Biaxial strain in the (001) plane and the mean nearest-neighbour distance of Ba2TiPbO6 (Fm-3m): locating a target value

Find the biaxial strain in the (001) plane for which the mean nearest-neighbour distance of Ba2TiPbO6 (Fm-3m) equals 2.181 Å, within 0.001 Å. The calculations use PET-OMAD-S and run in UPET. Only the following settings can be computed: 0, +1, +2 and +3 %.

At 0 %, the first calculation gives 2.171 Å. The value so far is too low. We know that stretching a crystal usually moves its atoms apart. So the next setting is +1 %, on the side this points to. It gives 2.174 Å. By a linear estimate, the target is reached at about +3.3 %. We take +3 %, the nearest setting. The run gives 2.182 Å. This value is close enough to the target of 2.181 Å. The search stops here.

The next table sums up every run described above. The order is the order of the runs.

| strain (%) | mean nearest-neighbour distance (Å) |
|---|---|
| 0 | 2.171 |
| 1 | 2.174 |
| 3 | 2.182 |